### Searching among crystals that contain hafnium for a given elastic constant C33

This section seeks, among 14 crystals that contain hafnium, a crystal whose elastic constant C33 equals 284 GPa to within 20 GPa, with each candidate calculated in turn using PET-OMat-S as implemented in UPET.

For each of the candidates, the formation energy is known from previous calculations, as summarised in the table that follows.

| candidate | structure | formation energy (eV/atom) |
|---|---|---|
| HfAgGe | I4/mmm | -0.3541 |
| Zr2Hf3N5 | I4/mmm | -1.8111 |
| Hf2Nb3N5 | R-3m | -1.3006 |
| Hf4Tl3 | P6/mmm | 0.1974 |
| Hf3Mo2N5 | R-3m | -1.1858 |
| Hf2InS3 | P-3m1 | -1.1746 |
| Hf4Sb4C | I4/mmm | 0.0987 |
| Hf5P4C | I4/m | -1.1525 |
| Hf3P2S3 | P-62m | -1.1286 |
| Hf2V | P-3m1 | 0.1790 |
| HfWTe8 | P422 | -0.2435 |
| HfSiS | P4/nmm | -1.1491 |
| Zr2Hf2CN3 | P-6m2 | -1.2229 |
| HfNb6N7 | R-3m | -1.0427 |

Previous results for crystals that contain hafnium suggest an opposing trend: where the formation energy is higher, the elastic constant C33 is mostly lower, and the search draws on this.

The first candidate is HfWTe8, and its elastic constant C33 is calculated to be 63 GPa.

Because the value is below the target, Hf3Mo2N5 is tried next, since its formation energy of -1.1858 eV/atom is lower. It returns 446 GPa.

With the value too high, the next choice is HfAgGe, which has a higher formation energy of -0.3541 eV/atom and gives 187 GPa.

The result is too low, so a candidate with a lower formation energy is needed, and HfNb6N7, at -1.0427 eV/atom, gives 338 GPa.

Across the four runs carried out, no crystal met the requirement. The guiding rule and the values already obtained indicate that the desired formation energy should lie between -1.0427 eV/atom and -0.3541 eV/atom, and because none of the untried candidates falls inside these bounds, the search was brought to an end. The nearest value was found for HfNb6N7, namely 338 GPa.